# Which strain along [0001] under uniaxial stress brings MgGeN2 (P3m1) to the target mean nearest-neighbour distance?

The aim is to find the strain along [0001] under uniaxial stress at which MgGeN2 (P3m1) reaches a mean nearest-neighbour distance of 1.8496 Å, to within 0.0006 Å. We use LDA calculations, run in CP2K. The workflow supports runs at -1.5, 0, +1.5 and +3 % and at no other settings.

The starting point is +3 %, with a result of 1.8617 Å. The value so far is too high. Since stretching a crystal usually moves its atoms apart, the next setting to try is +1.5 %, which gave 1.8576 Å.

Drawing a straight line through the last two results puts the target at about −1.4 %. We run at −1.5 %, the closest setting available, and get 1.8499 Å. The run at −1.5 % gives 1.8499 Å, which meets the target. The search took three runs.